## The pressure at which Ba2SrTi3O9 (Cmmm) reaches a given volume per atom

For Ba2SrTi3O9 (Cmmm), the question is which pressure brings the volume per atom to 12.2 Å³, within 0.1 Å³. Runs with MACE-MPA-0 in MACE 0.3.16 settle it. For this question the available settings are 0, 5, 10 and 20 GPa, and the answer must be drawn from among them.

At 0 GPa, the starting point, the result is 12.8 Å³. It helps here to recall that pressure lowers the volume per atom. The value obtained so far is too high, so the next run uses 10 GPa, on the side this indicates, and yields 12.2 Å³. This is close enough to the target, and no further run is needed.